Matching a target elastic constant C12 within a set of crystals that contain sulfur

Which of 11 crystals that contain sulfur has an elastic constant C12 of 23.7 GPa, within 1.0 GPa? The elastic constant C12 is calculated with MACE-MPA-0 in MACE 0.3.16 for one candidate at a time. For each candidate, the volume per atom is already available from earlier calculations. Values are listed below.

```
candidate,volume per atom (Å³)
ZnCd2S3 (P3m1),24.2
Al2CS (P-4m2),15.3
AlAg2BS4 (I-4),19.0
MgHg3S2O2 (P3m1),20.8
Sn2Pb3Se4S (R3m),28.6
Mg3Te2S (I-4m2),30.5
ScGaAg2S4 (I-42m),23.4
KLi2PS4 (I-42m),21.9
InAgSO (P3m1),20.4
Mg8Hg4TeSe4S7 (P3m1),26.6
Zn4HgSeS4 (R3m),22.2
```

Earlier results for crystals that contain sulfur show that those with a larger volume per atom mostly have a lower elastic constant C12. This guides the choice of candidates. The first candidate is InAgSO, with an elastic constant C12 of 44.1 GPa. Too high. Next is Mg8Hg4TeSe4S7, with the larger volume per atom of 26.6 Å³, giving 35.0 GPa. Above target. Mg3Te2S, whose volume per atom is larger at 30.5 Å³, gives 23.7 GPa. This crystal matches the target of 23.7 GPa. The search ends after three runs.